The target was a mean nearest-neighbour distance of 2.71 Å, within 0.01 Å, for NaBr (rock salt), to be reached by choosing the share of Na replaced by Li. The calculations were done with PBEsol in Quantum ESPRESSO. Only 0, 25, 50, 75 and 100 % were available as settings for the runs.

The search began at 0 %, which gave 2.97 Å. Starting from an extreme setting gave a value that was too high. With every remaining setting on one side, 50 % was tried next, and the result was 2.85 Å.

Still short of the target, the search went further in the same direction, to 75 %. The value there was 2.79 Å. This moved toward the target without reaching it, so the search continued in the same direction to 100 %, which gave 2.71 Å. This met the target within the tolerance. In all, four runs were made.